This search uses PBE in the unnamed plane-wave code to find out at which biaxial strain in the (0001) plane the mean nearest-neighbour distance of Al2GaSb2As (P3m1) comes to 2.5604 Å, within 0.0010 Å. The available settings are limited to -2.25, -1.5, -0.75 and 0 %.

The first run, at 0 %, gives 2.5853 Å. The value so far is too high. Since stretching a crystal usually moves its atoms apart, the next run uses −0.75 %, which gives 2.5767 Å. A linear estimate from the last two runs points to about −2.17 %. The closest setting we can use is −2.25 %, and it gives 2.5601 Å. That is within tolerance of the target, so the search stops here after three runs.